At which biaxial strain in the (001) plane would the density of YScIn2N4 (Pm) come to 6.922 g/cm³, within 0.020 g/cm³? This was determined by r2SCAN calculations in VASP 6.6.1. The workflow allowed runs at -1.5, 0, +1.5 and +3 % and at no other settings.

A first calculation was made at 0 %. The result was 6.763 g/cm³.

Because stretching a crystal usually lowers its density, a result that was too low indicated which side to search next. The workflow ran -1.5 % and obtained 6.915 g/cm³.

This value was accepted as within the tolerance, which ended the search.